The target is a volume per atom of 18.205 Å³ for Nb2W2SeS7 (P3m1), within 0.030 Å³, and the setting to be found is the strain along [1-100] under uniaxial stress. All runs use PBE+D3(BJ) in GPAW. Runs are possible at -3, -1.5, 0, +1.5 and +3 % and at no other setting.

At 0 %, the first calculation gives 18.278 Å³. The value so far is too high. Since stretching a crystal usually gives it more volume, the next run moves to -3 %, which gives 17.950 Å³. The results at -3 % and 0 % bracket the target. A run at -1.5 %, between them, gives 18.111 Å³. The search ends without a setting inside the tolerance. Settings -1.5 % and 0 % are neighbours, and their results bracket 18.205 Å³ without either falling within range. Of the two, 0 % comes closest with 18.278 Å³. Interpolating linearly between them puts the target at about -0.7 %.